The goal is a crystal with a transverse speed of sound of 4.895 km/s, within 0.200 km/s. The candidates are 14 crystals of space group Immm. We compute them one after another with PET-MAD-S 1.6 in UPET 0.3.1.

Earlier calculations give the mean nearest-neighbour distance of each candidate, as listed below.

| candidate | mean nearest-neighbour distance (Å) |
|---|---|
| HfTa2C3 | 2.2405 |
| Sc2InN3 | 2.2430 |
| NbMo3 | 2.7389 |
| ZrHf4C5 | 2.3221 |
| Cs3BrCl2 | 3.4973 |
| MgTiB4 | 1.9724 |
| Sc3In2N5 | 2.2523 |
| InAs | 2.8432 |
| Ti3V2N5 | 2.0867 |
| Sc3Al2N5 | 2.1004 |
| YSc4N5 | 2.2408 |
| Ba3Al2Pb2 | 3.1107 |
| Y2InN3 | 2.3864 |
| Nb2VC3 | 2.1650 |

The choice of candidates follows a trend in earlier results for crystals of space group Immm. There, a larger mean nearest-neighbour distance mostly comes with a lower transverse speed of sound. The first candidate is NbMo3. Its transverse speed of sound comes out as 2.916 km/s. The result is too low. We therefore pick a crystal with a smaller mean nearest-neighbour distance: Nb2VC3, at 2.1650 Å. It gives 4.707 km/s. It matches 4.895 km/s within the tolerance. The search ends after two runs.